I wanted to find the share of Cl replaced by F at which LiCl (rock salt) had a volume per atom of 12.463 Å³, to within 0.400 Å³, and ran LAK calculations in VASP 6.6.1 to find it. The set of settings open to calculation was 0, 25, 50, 75 and 100 %, and nothing else.

The starting point was 100 %, and the run there gave 7.886 Å³.
The result from the first run, made at an end setting, was too low. Because no setting existed past that end, the search could only continue in one direction, and 75 % gave 10.465 Å³.
From a linear estimate based on the last two runs, the target lay at about 56 %. I used 50 %, the nearest setting available, and got 12.703 Å³.
With that run inside the tolerance, the search was complete after three runs.